At which biaxial strain in the (001) plane does ZrNbCN (P4mm) reach an in-plane stress of 15.94 GPa, within 2.00 GPa? We answer this with PBE calculations in the unnamed plane-wave code. The available settings are -3, -1.5, +1.5 and +3 %, and runs are limited to these.

A first run at +1.5 % returns 9.00 GPa. The value so far is too low. Since more stretching needs more tensile stress, the next run uses +3 %, which gives 16.40 GPa. Since this falls within the tolerance, no further run is needed. By interpolation, the setting for exactly 15.94 GPa is about +2.91 %.